Using HSE06@PBE in GPAW, we will calculate the ionisation energy of 12 films with (11-20) faces one by one until we find one at 5.840 eV, allowing a deviation of 0.070 eV. For the geometry, the structures were taken as relaxed earlier with PBEsol.

Since the band gap of each candidate was calculated earlier, we can list it right away:

| candidate | crystal structure | film | band gap (eV) |
|---|---|---|---|
| MgCdTeS(11-20) | P3m1 | 6.5 Å | 2.9 |
| AlGa2As2P(11-20) | P3m1 | 7.9 Å | 1.7 |
| MgZnSe2(11-20) | R3m | 4.1 Å | 3.7 |
| CdTe(11-20) | wurtzite | 11.5 Å | 2.2 |
| Al2CS(11-20) | P3m1 | 3.4 Å | 2.7 |
| SrZnCdAs2(11-20) | P3m1 | 4.3 Å | 1.7 |
| Tl3AsSe3(11-20) | R3m | 4.9 Å | 2.4 |
| BaCa2S3(11-20) | P-3m1 | 4.1 Å | 3.7 |
| Si3Ge(11-20) | P3m1 | 7.7 Å, H-capped | 2.3 |
| Mg3TeSeS(11-20) | P3m1 | 4.2 Å | 3.8 |
| ZnS(11-20) | wurtzite | 11.3 Å | 3.8 |
| In2AsP(11-20) | P3m1 | 6.3 Å | 1.7 |

Among films with (11-20) faces, those with a larger band gap have mostly shown a higher ionisation energy in earlier results. That rule guides the choice here.

1. Starting with ZnS(11-20), the calculation yields 6.951 eV.
2. Because the result is too high, we choose Tl3AsSe3(11-20), whose band gap of 2.4 eV is smaller. Its result is 4.931 eV.
3. From the last two results, a linear estimate points to a band gap of roughly 3.0 eV. We try MgCdTeS(11-20), whose band gap of 2.9 eV is nearest, and obtain 6.302 eV.
4. Next, we draw a straight line through the last two results. It meets the target near a band gap of 2.7 eV, so we take Al2CS(11-20), the closest remaining candidate at 2.7 eV, and get 5.845 eV.

This is the crystal we were looking for, so the search is finished.